# Screening crystals of space group P3m1 for a target Debye temperature

Calculations with PET-OMAD-S in UPET 0.3.1 are used to identify which of 10 crystals of space group P3m1 has a Debye temperature of 712 K, within 20 K. The candidates are treated one at a time.

The known mean atomic masses of the candidates are listed in the table below.

| candidate | mean atomic mass (u) |
|---|---|
| Ag2ICl | 94.52 |
| Ga3In3As2N4 | 63.29 |
| AlGaInN3 | 42.26 |
| Zn2CdTeSe2 | 88.12 |
| Cd4Hg2Se5S | 106.48 |
| InB2N3 | 29.74 |
| ZnCd3TeSe3 | 95.89 |
| In4B2Sb3P3 | 78.26 |
| Ti2NbCN2 | 38.11 |
| NaLi5Sb2 | 37.65 |

The choice is guided by earlier results for crystals of space group P3m1, in which those with a higher mean atomic mass mostly have a lower Debye temperature.

1. A first calculation for Ga3In3As2N4 yields 338 K.
2. Since the value is too low, a candidate with a lower mean atomic mass follows, namely InB2N3 with 29.74 u. The calculation gives 723 K.

This identifies the crystal sought, after two runs.